The search covers 13 crystals of two elements and seeks an effective hole mass of 1.9 mₑ, within 0.1 mₑ, using PBEsol in VASP for one candidate after another.

For each candidate, the band gap is already known from earlier calculations:

| candidate | structure | band gap (eV) |
|---|---|---|
| SrTe | rock salt | 1.6 |
| GeO2 | I4_1/amd | 2.4 |
| AlH3 | R-3c | 2.4 |
| ZnCl2 | Pna2_1 | 4.0 |
| FeS2 | Pnnm | 0.9 |
| Si3Ge | Pmn2_1 | 0.4 |
| CaF2 | fluorite | 7.2 |
| CO2 | Fddd | 5.4 |
| Al4C3 | R-3m | 1.2 |
| Sr2Ge | Pnma | 0.3 |
| Li3Sb | Fm-3m | 0.7 |
| HfO2 | rutile | 3.9 |
| RbH | rock salt | 2.7 |

The search relies on a trend from earlier results for crystals of two elements: where the band gap is larger, the effective hole mass is mostly larger as well.

Starting with Al4C3, the search obtains 0.7 mₑ.

That is too low, so the next candidate has a larger band gap: ZnCl2, with a band gap of 4.0 eV. It gives 1.4 mₑ.

By a linear estimate, the target corresponds to a band gap of about 6.0 eV. Of the candidates left, CO2 with 5.4 eV comes closest and returns 1.2 mₑ.

CO2 moves the result away from the target, which shows that the band gap alone does not decide the outcome. Since the value lies below the target, the search picks CaF2, whose band gap of 7.2 eV is larger. It gives 1.9 mₑ.

The search ends here, after four runs, with this crystal as the answer.